This exercise finds the biaxial strain in the (0001) plane giving Mo3Si5C8 (P3m1) a volume per atom of 11.24 Å³, within 0.02 Å³. All runs are PET-MAD-S 1.6 calculations in UPET 0.3.1. The choice of settings is limited to -0.75, 0, +0.75 and +1.5 %.

Starting at +0.75 % gives 11.37 Å³. So far the result is too high. We know that stretching a crystal usually gives it more volume. This points to -0.75 % as the next setting, which gives 11.12 Å³. The last two runs define a line that meets the target near -0.03 %. Running at 0 %, the nearest setting, gives 11.24 Å³. This falls within the tolerance. The search is complete after three runs.